# Searching crystals that contain lanthanum for a target density

Which of 16 crystals that contain lanthanum has a density of 7.455 g/cm³, within 0.200 g/cm³? We calculated the density for one candidate at a time with PBE in VASP 6.6.1. For all candidates the mean atomic mass is already available:

| candidate | structure | mean atomic mass (u) |
|---|---|---|
| La5O | P6/mmm | 118.4 |
| La3Si2F | P6/mmm | 82.0 |
| LaScF2 | Fd-3m | 55.5 |
| LaO6 | Pm-3m | 33.6 |
| LaTlCl4 | P4/mmm | 80.8 |
| La3O2 | R-3m | 89.7 |
| LaRhGe3 | I4mm | 91.9 |
| LaScF2 | P4/mmm | 55.5 |
| LaNb2N2 | P-3m1 | 70.5 |
| La2LuN3 | P4/mmm | 82.5 |
| CaLa2Cd3 | R-3m | 109.2 |
| LaAl3N2 | P-6m2 | 41.3 |
| CsLa4 | Cmmm | 137.7 |
| LaSc2F | P4/mmm | 62.0 |
| CaLa2Cd3 | P6/mmm | 109.2 |
| LaP | rock salt | 84.9 |

Among earlier results for crystals that contain lanthanum, those with a higher mean atomic mass mostly have a higher density, which guides the choice here.

Starting with LaO6, we obtain 3.801 g/cm³.

The value is too low, so the next candidate, LaRhGe3, has a higher mean atomic mass (91.9 u). It yields 7.547 g/cm³.

This is the crystal sought, so the search ends here.